The aim of this part is to find the pressure at which the lattice parameter a of NaNbSO2 (P4/mmm) reaches 3.877 Å, to within 0.007 Å, using SevenNet-0 calculations in SevenNet 0.13.0. Only the settings 0, 5, 10, 15 and 20 GPa were available for the runs.

Starting at 0 GPa, the calculation returns 3.985 Å.

Physics gives a clear hint here: pressure usually shortens the lattice parameters. With the value too high, the next setting to try was 5 GPa, and it produced 3.950 Å.

According to a straight line through the last two points, the target lies at about 15.4 GPa. The nearest setting that can be used is 15 GPa, which gives 3.882 Å.

This meets the target of 3.877 Å within the tolerance, which brought the search to an end.

For reference, every run from this search is collected in the following table, in the order they were made.

```
pressure (GPa)  a (Å)
0               3.985
5               3.950
15              3.882
```